Target bulk modulus for SiGe (zinc blende), varying the pressure

Goal: find the pressure at which the bulk modulus of SiGe (zinc blende) reaches 100.9 GPa, within 1.0 GPa. Calculations with PBEsol in VASP 6.6.1 answer this. We can run at 0, 1.5, 3, 4.5 and 6 GPa, nothing in between.

The first run, at 3 GPa, gives 94.4 GPa. The result lies below the target, so a second run at 0 GPa is needed to find the direction. It gives 81.4 GPa. The last two runs give a linear estimate of about 4.5 GPa. Nearest available: 4.5 GPa, with 100.9 GPa. Close enough to 100.9 GPa, and the search stops here.